The question is which of 11 crystals that contain zinc has a band gap of 0.66 eV, to within 0.06 eV. The band gap is calculated for one candidate at a time with WC in FLEUR MaX-R8.1. The crystal structures had been relaxed beforehand with PBEsol. Each candidate's mean atomic mass is already on hand and is given in the table below.

```
candidate	mean atomic mass (u)
ZnIr (CsCl type)	129
TiZnO3 (R-3)	32
Zn3SeS2 (P6_3mc)	57
ZnCdCu2Ag2 (Imm2)	87
Zn3SnO4 (Imm2)	47
CdZnS2 (R3m)	60
ZnCdSe2 (P3m1)	84
ZnNiAu2 (P4/mmm)	130
Zr2ZnPd (Heusler)	89
LaZn (CsCl type)	102
ZnCdTe2 (P3m1)	108
```

Previous results suggest that, for crystals that contain zinc, the band gap is mostly smaller where the mean atomic mass is higher. Candidates are picked with this in mind.

1. A first run on ZnCdCu2Ag2 returns a band gap of 0.00 eV.
2. Too low. Moving to a lower mean atomic mass, we try CdZnS2 (60 u), which gives 1.23 eV.
3. By a linear estimate the target sits at a mean atomic mass of about 73 u, so the next candidate is ZnCdSe2, with 84 u, the nearest of those left. Result: 0.61 eV.

That matches the target of 0.66 eV. Search closed after three runs.